At which pressure does Si2N2O (Cmc2_1) have a band gap of 7.224 eV, within 0.030 eV? To be answered by HSE06 calculations in VASP 6.6.1. Crystal structures were relaxed with PBEsol before these calculations. Runs are available only at 0, 5, 10 and 20 GPa.

Run 1, at 0 GPa: 6.562 eV. Result of the first run is below the target. That run already sat at the limit of the range, so the search can only move one way. 10 GPa gives 7.136 eV.

Right direction, not far enough. Next at 20 GPa: 7.212 eV. The result is close enough to 7.224 eV. Search ends.